The search covers 16 selenium-doped crystals, and ends when a candidate with a substitution energy of 1.399 eV, within 0.200 eV, is found. Each r2SCAN calculation is done in the unnamed plane-wave code.

The candidates and their distance to the site's neighbours, taken from earlier calculations, are shown below.

```
candidate   crystal structure                      defect  mean distance to neighbours (Å)
Na3InP2O8                C2/m  Se-doped, cell of 42 atoms                            2.178
BaRuO3                   R-3m  Se-doped, cell of 30 atoms                            2.390
MgGeAs2                 I-42d  Se-doped, cell of 32 atoms                            2.632
MgWO4                    P2/c  Se-doped, cell of 24 atoms                            2.291
CaMoO4                 I4_1/a  Se-doped, cell of 24 atoms                            2.287
CaCuO2                 P4/mmm  Se-doped, cell of 32 atoms                            2.179
YN                  rock salt  Se-doped, cell of 54 atoms                            2.660
MgCN2                    R-3m  Se-doped, cell of 64 atoms                            1.721
TiAl2O5                  Cmcm  Se-doped, cell of 48 atoms                            2.360
Zr2S                CdI2 type  Se-doped, cell of 27 atoms                            2.659
GaIn3As2P2                R3m  Se-doped, cell of 32 atoms                            2.662
Cu4SnP10                  R3m  Se-doped, cell of 30 atoms                            2.395
ScVO4                I4_1/amd  Se-doped, cell of 36 atoms                            2.186
MgTe                NiAs type  Se-doped, cell of 48 atoms                            2.849
Nb4O5                P4_2/nmc  Se-doped, cell of 36 atoms                            2.436
ZnWO4                    P2/c  Se-doped, cell of 24 atoms                            2.357
```

Candidates are picked using a trend seen in earlier results for selenium-doped crystals, where a larger distance to the site's neighbours mostly goes with a lower substitution energy. The search starts with Se-doped CaMoO4, which gives 4.564 eV. As the result is too high, the search moves to a larger distance to the site's neighbours, choosing Se-doped YN (2.660 Å). This gives 1.347 eV. This crystal is therefore the one that was looked for, and no further candidates need checking.